## Search over pressure for a target mean nearest-neighbour distance in Au2Bi2PNCl2 (R3m)

Below, the pressure is varied for Au2Bi2PNCl2 (R3m) until its mean nearest-neighbour distance lies within 0.001 Å of 2.503 Å. The calculations were done in the unnamed code with rVV10. Results can be looked up for the settings 0, 1.5, 3 and 4.5 GPa, but not for any intermediate setting.

We start at 3 GPa, which gives 2.498 Å. We know that pressure usually brings the atoms closer together. With the value too low, the next run uses 0 GPa and gives 2.509 Å. The last two runs, joined by a straight line, point to about 1.6 GPa. The nearest available setting is 1.5 GPa. It gives 2.503 Å. The result lies within the tolerance, and no further runs are needed.